This search covers 9 crystals of space group Im-3m. The goal is an elastic constant C44 of 122.28 GPa, within 4.00 GPa. Each candidate is calculated in turn with PET-OMat-S in UPET 0.3.1. Earlier calculations give the volume per atom for every candidate. They are listed here.

| candidate | volume per atom (Å³) |
|---|---|
| Fe4Co3Pd | 12.2 |
| Al3Ni4Pt | 12.4 |
| Na5Li3 | 30.5 |
| Al3Ni4Sn | 13.0 |
| Y3ScRh4 | 19.4 |
| Fe4Co3Pt | 12.3 |
| Mn3Fe5 | 11.2 |
| Fe4Co3Ni | 11.5 |
| Mg7Pd3 | 20.3 |

For crystals of space group Im-3m, earlier data link volume per atom and elastic constant C44 in opposite directions. A larger volume per atom mostly comes with a lower elastic constant C44. The search follows this link. The search starts with Fe4Co3Ni. The result is 117.28 GPa. The result is below the target. The next candidate should have a smaller volume per atom. That is Mn3Fe5, at 11.2 Å³, which gives 122.65 GPa. The result is within the tolerance of the target. This crystal is the answer, found after two runs.